Picking one of the crystals of space group P4_2/mnm by its minimum optical phonon frequency

This search covers 11 crystals of space group P4_2/mnm. The aim is a minimum optical phonon frequency of 77.3 cm⁻¹, within 4.0 cm⁻¹, calculated with PET-OMAD-S in UPET 0.3.1, one crystal after another.

Below, the table gives each candidate with its volume per atom from earlier calculations.

```
candidate  volume per atom (Å³)
CuO                       11.60
GaP                       21.18
WS2                       18.03
ZnO                       12.35
TiSe2                     21.79
GeO2                       9.42
TiS2                      18.90
GaN                       11.91
SiO2                       7.86
In3Os                     22.25
InP                       26.82
```

Within crystals of space group P4_2/mnm, earlier results show that a larger volume per atom mostly means a lower minimum optical phonon frequency. The search relies on this rule for these crystals only. Starting candidate InP. Result: 22.2 cm⁻¹. Since the value is too low, we try GaP, which has a smaller volume per atom (21.18 Å³). Result: 30.9 cm⁻¹. We need a higher value and turn to WS2, with a smaller volume per atom of 18.03 Å³. It returns 46.7 cm⁻¹. We fit a straight line to the last two results and find a volume per atom of about 11.93 Å³. Among the rest, GaN (11.91 Å³) is nearest. It gives 77.1 cm⁻¹. This crystal is the one the search looks for, so it stops here.